### Determination of the biaxial strain in the (001) plane at which Ge2SnO6 (C2/c) attains a prescribed band gap

Runs at different values of the biaxial strain in the (001) plane were performed with HSE06@PBE in GPAW in order to bring the band gap of Ge2SnO6 (C2/c) to 4.10 eV, within 0.01 eV. Prior to these calculations, all structures had been relaxed with PBEsol. The settings accessible to the calculations are restricted to -0.5, 0, +0.5 and +1 %.

The initial run is performed at 0 % and gives 4.07 eV. This value is too low. Since a single run does not show in which direction the setting must be changed, a second calculation is performed at −0.5 %, which gives 4.10 eV. The result therefore agrees with the target of 4.10 eV within the tolerance, so no further runs were made. In total, two runs were required.